I want the biaxial strain in the (10-10) plane at which the maximum zone-centre phonon frequency without LO shift of CoRh (WC type) reaches 260.28 cm⁻¹, within 4.00 cm⁻¹. I calculate it with PBEsol in VASP 6.6.1. Runs are possible at -2.4, -1.2, 0, +1.2 and +2.4 % only.

First run, at -2.4 %: 312.53 cm⁻¹.
I started at one end of the available settings and the value was too high. Every remaining setting lies on one side. With -1.2 % the value is 295.96 cm⁻¹.
The last two points, joined by a straight line, put the target near +1.4 %. Closest available: +1.2 %. It gives 260.39 cm⁻¹.
This is close enough to 260.28 cm⁻¹. The search ends after three runs.